### Determination of the pressure that yields a prescribed band gap in Al5AgS8 (F-43m)

For Al5AgS8 (F-43m), the pressure giving a band gap of 2.18 eV within 0.01 eV is searched for, using mBJ as implemented in VASP. Prior to these calculations, the structures were relaxed with PBE. The settings considered here are restricted to 0, 3, 6, 9 and 12 GPa.

An initial run is made at 0 GPa and results in 1.94 eV. The first calculation used the setting at one end of the range and gave a value below the target. The search was accordingly restricted to the remaining side, where 6 GPa yielded 2.12 eV. A linear estimate from the last two runs places the target near 8.0 GPa. The closest setting available is 9 GPa, and it yields 2.18 eV. With this value, the target of 2.18 eV is met within the tolerance, so the search was ended after three runs.